### Search among films with (001) faces for a specified electron affinity

Target: an electron affinity of 3.5 eV, within 0.1 eV, among 8 films with (001) faces. Each candidate is calculated in turn with LDA in SIESTA 5.4.2.

For each candidate, the band gap is already known from earlier calculations:

```
candidate	crystal structure	film	band gap (eV)
AgCl(001)	–	8 Å, Ag at the surface	1.1
Li3Ag2F5(001)	–	10 Å, Ag at the surface	0.2
Sn(001)	diamond	9.8 Å, H-capped	0.6
Ca3Mg2Cl10(001)	–	10 Å, Mg at the surface	4.8
SrF2(001)	Pnma	7.4 Å	7.0
Na2AgCl3(001)	–	8 Å, Na at the surface	2.2
MgO(001)	rock salt	10.5 Å	4.1
Ge(001)	diamond	7.1 Å, H-capped	1.5
```

Guided by earlier results for films with (001) faces, where a larger band gap mostly came with a smaller electron affinity, the search picks candidates accordingly.

First up is MgO(001), at 1.3 eV.

The value is below target. A smaller band gap should help, so Sn(001) (band gap 0.6 eV) was run next and gives 4.2 eV.

Drawing a straight line through the last two points places the target near a band gap of 1.4 eV. Ge(001) (1.5 eV) is nearest among those left and gives 3.5 eV.

The crystal meets the requirement, so no further candidates are checked. Total: three runs.